**Which of the crystals that contain selenium has the wanted density**

The aim is a density of 7.746 g/cm³, within 0.100 g/cm³, among 11 crystals that contain selenium. Each candidate gets its own PBE calculation in VASP 6.6.1. Already available for every candidate is the mean atomic mass, listed here.

| candidate | structure | mean atomic mass (u) |
|---|---|---|
| Cd2Se | antifluorite | 101.26 |
| ZnCdSe2 | P6/mmm | 83.93 |
| BiSe4 | I4/mmm | 104.97 |
| ZrPdSe4 | P6/mmm | 85.59 |
| ZnBe3Se | Cm | 34.28 |
| Sc2GeSe | P4/mmm | 60.38 |
| NbPdSe4 | P4/mmm | 85.87 |
| Bi4Se3 | Pm-3m | 153.26 |
| Sb3Se | P4/mmm | 111.06 |
| Mg3Se4 | C2/m | 55.54 |
| Mg5Se2 | P1 | 39.92 |

Previous data on crystals that contain selenium link a higher mean atomic mass to a higher density in most cases, and that steers which candidate comes next.

1. For NbPdSe4, the first candidate, the calculated density is 6.197 g/cm³.
2. The result lies below the target, so the search moves to a higher mean atomic mass. Sb3Se, at 111.06 u, gives 7.193 g/cm³.
3. Since this falls short, a candidate with a higher mean atomic mass is chosen: Bi4Se3 (153.26 u), which returns 7.783 g/cm³.

This is the crystal we were looking for, so the search stops here.